### The minimum direct gap of crystals that contain lead and the search for a wanted value

Which of 10 crystals that contain lead has a minimum direct gap of 2.181 eV, within 0.080 eV? To answer this, LDA calculations are run in CP2K 2026.2 on one candidate after another. The crystal structures used here had been relaxed beforehand with PBEsol.

For all candidates the mean atomic mass is available in advance, as shown below.

\begin{tabular}{lrr}
\hline
candidate & structure & mean atomic mass (u) \\
\hline
Pb5TeSeS3 & R3m & 134 \\
Cd5PbS6 & P3m1 & 80 \\
PbSbAsO6 & P312 & 56 \\
PbZrO3 & Amm2 & 69 \\
Pb3Te2Se & P-3m1 & 159 \\
Al2PbS4 & Cccm & 56 \\
ZrTi2Pb3O9 & Pm & 64 \\
Pb6Te3Se2S & C2/m & 151 \\
Pb5Te2S3 & R-3m & 139 \\
Cd4Pb4SeS7 & Cm & 99 \\
\hline
\end{tabular}

Among crystals that contain lead, earlier results show that those with a higher mean atomic mass mostly have a smaller minimum direct gap. This trend guided the choice of candidates.

Starting with Pb5Te2S3, the calculated minimum direct gap is 0.354 eV.

This is too low, so a crystal with a lower mean atomic mass is tried next: ZrTi2Pb3O9, whose mean atomic mass is 64 u. It gives 2.217 eV.

This crystal therefore meets the target of 2.181 eV, and no further candidates need to be examined.